A wanted minimum direct gap among crystals of space group Cm

Target: a minimum direct gap of 2.281 eV, within 0.100 eV. Candidates: 12 crystals of space group Cm. I calculate them one by one with HSE06, in VASP. All structures had been relaxed with r2SCAN first.

I already have the mean atomic mass for each candidate. It is listed here:

| candidate | mean atomic mass (u) |
|---|---|
| BaSrAs2O6 | 47.1 |
| AlIn3B2N6 | 39.8 |
| HgCdSe2 | 117.7 |
| Si2Ge9Sn | 69.0 |
| Sc2Cd3SnO8 | 48.1 |
| Al8AsP7 | 31.7 |
| AlGa3PN3 | 38.6 |
| MgZrS3 | 42.3 |
| In8AsP7 | 75.6 |
| MgZn2CdS4 | 49.5 |
| ZnHgSe2 | 106.0 |
| GaIn4Sb4As | 109.1 |

Among crystals of space group Cm, a higher mean atomic mass has mostly gone with a smaller minimum direct gap in earlier results. This guides my choice.

1. Starting with ZnHgSe2: 0.927 eV.
2. Below target. The next choice is Si2Ge9Sn, with a lower mean atomic mass of 69.0 u, giving 0.398 eV.
3. Si2Ge9Sn went the wrong way, contrary to the rule of thumb. The mean atomic mass does not decide everything. The search goes on. Since the result falls short of the target, I choose Al8AsP7, with a lower mean atomic mass of 31.7 u. It yields 2.248 eV.

That is the crystal sought. I needed three runs to find it.